This entry records a search for the share of Si replaced by Ge at which Si2N2O (Cmc2_1) has a lattice parameter c of 5.1708 Å, to within 0.0100 Å. All runs use MACE-MPA-0 in MACE. It should be recorded that runs were possible at 0, 25, 50, 75 and 100 % and at no other settings.

The initial run at 25 % returned 4.9646 Å. The value falls short of the target, and one run alone does not indicate the direction. A second run at 50 % gave 5.0287 Å. The last step went in the right direction but not far enough. The next run, at 75 %, gave 5.1052 Å. A straight line through the last two runs reaches the target at about 96 %. The nearest available setting, 100 %, gave 5.1724 Å. The result agrees with the target of 5.1708 Å within the tolerance, so no further runs are needed. The search took four runs.